In this example we ask at which biaxial strain in the (001) plane the mean nearest-neighbour distance of Ta2O5 (Pmm2) reaches 1.9342 Å, within 0.0020 Å. We answer the question with calculations using LDA in VASP 6.6.1. In the present case, a calculation can be run at -1.6, -0.8, 0, +0.8 and +1.6 % only.

Our starting point is 0 %, which gives 1.9247 Å. Our result is too low, and we use what is known to decide the next step. As stretching a crystal usually moves its atoms apart, the appropriate setting is +0.8 %. With it we obtain 1.9315 Å. We are still short of the target, although the direction is right. We therefore proceed to +1.6 % and find 1.9390 Å. This search finds no suitable setting. The target of 1.9342 Å lies between the results of the neighbouring settings +0.8 % and +1.6 %, and both are outside the tolerance. The result of +0.8 %, 1.9315 Å, is the closer one. If we draw a straight line between the two results, it reaches the target at about +1.09 %.

Each run mentioned in this section appears in the table below, in chronological order.

```
strain (%)  mean nearest-neighbour distance (Å)
0                                        1.9247
0.8                                      1.9315
1.6                                      1.9390
```